We sought the pressure at which the band gap of SiO2 (P3_221) reaches 7.993 eV, within 0.020 eV, using HSE06@PBE calculations in GPAW 26.7.0. All calculations used structures that had been relaxed beforehand with LDA. Runs are available at 0, 1.5, 3 and 4.5 GPa and at no other settings.

We began at 0 GPa, which yields 7.866 eV. An undershoot at the very first run, which used the outermost setting, leaves a single direction open. Moving one step in that direction, to 3 GPa, gives 8.113 eV. A straight line through the last two runs reaches the target at about 1.5 GPa. The nearest available setting is 1.5 GPa, which gives 8.000 eV. This meets the target within the tolerance, and the search is therefore complete.